Which of 10 crystals of the CsCl type has a mean nearest-neighbour distance of 2.6881 Å, give or take 0.0300 Å? To answer this, we calculate the mean nearest-neighbour distance of one candidate after another, using PW91 in GPAW 26.7.0. The mean atomic mass of every candidate is known in advance and is given in the following table.

| candidate | mean atomic mass (u) |
|---|---|
| SrHg | 144.11 |
| CoGe | 65.78 |
| TiCu | 55.71 |
| HfCo | 118.71 |
| RbI | 106.18 |
| TiNi | 53.28 |
| TiPt | 121.47 |
| TiZn | 56.62 |
| TiPd | 77.14 |
| LaZn | 102.14 |

Earlier results for crystals of the CsCl type show that those with a higher mean atomic mass mostly have a larger mean nearest-neighbour distance, and we use this to guide the choice of candidates.

As a first candidate we take HfCo, which gives 2.7399 Å. The result lies above the target. Following the rule of thumb, we pick a crystal whose mean atomic mass is lower, namely RbI (106.18 u), and obtain 3.8786 Å. Against our expectation, the result for RbI moved away from the target, a reminder that the mean atomic mass is only a rough guide. The search continues. Since we are above the target, the next candidate should have a lower mean atomic mass. We choose TiNi, whose mean atomic mass is 53.28 u, and get 2.6045 Å. From the last two results, a linear estimate gives a mean atomic mass of roughly 56.75 u. Among the candidates left, TiZn is nearest with 56.62 u. The result is 2.7193 Å. Too high. A crystal with a lower mean atomic mass should bring us closer, so we try TiCu with 55.71 u, which gives 2.6712 Å. With this result the search is over, because this crystal is the one being sought.